At which biaxial strain in the (11-20) plane does the volume per atom of ZnGeO3 (R-3) reach 9.921 Å³, within 0.010 Å³? This was determined by PBEsol calculations in Quantum ESPRESSO 7.5. The setting may take the values -2.25, -1.5, -0.75 and 0 % and no others.

The search begins at -1.5 %, where the result is 9.731 Å³. The result up to this point is too low. Given that stretching a crystal usually gives it more volume, the setting -0.75 % is taken next, and it gives 9.823 Å³. A linear estimate from the last two results places the target near +0.05 %, so the next run is made at 0 %, yielding 9.917 Å³. The result is within the tolerance, so no further runs are needed. The search required three runs in total.